At which biaxial strain in the (111) plane does the strain normal to the plane of SrO (rock salt) reach 0.7 %, within 0.1 %? This was determined by PBEsol+D3(BJ) calculations in Quantum ESPRESSO. Results can be obtained at -1, -0.5, +0.5 and +1 %, but not at intermediate or further settings.

A first calculation at −0.5 % gives a value of 0.4 %.

So far the value is too low. It is known that a crystal that is stretched in a plane usually gets thinner across it. The search therefore continues with −1 %, and the result is 0.7 %.

The tolerance is satisfied with this run, which concludes the search after two runs.